# Finding a prescribed density within crystals of space group P-4m2 that contain phosphorus

The task is to find, among 9 crystals of space group P-4m2 that contain phosphorus, a crystal whose density is 4.977 g/cm³, with a tolerance of 0.080 g/cm³. Each candidate is calculated in turn using PW91 in GPAW. The table below gives the mean atomic mass of each candidate, which is known in advance.

```
candidate  mean atomic mass (u)
In2AsP                    83.88
In4SbAsP2                 89.74
Al2AsP                    39.96
Mg2SnP2                   45.85
Mg2PbP2                   63.55
GaAlP2                    39.66
GaInP2                    61.62
GaBP2                     35.62
AlInP2                    50.94
```

Since earlier results for crystals of space group P-4m2 that contain phosphorus show the density mostly to be higher when the mean atomic mass is higher, the candidates are chosen with this in mind.

1. Starting with GaBP2, we obtain a density of 3.668 g/cm³.
2. Since the value falls short of the target, the next candidate should have a higher mean atomic mass. This is Mg2PbP2, at 63.55 u, which yields 4.740 g/cm³.
3. The result is below the target. We therefore move to a higher mean atomic mass and take In2AsP (83.88 u), which gives 5.007 g/cm³.

This is the crystal that was sought, so the search stops after three runs.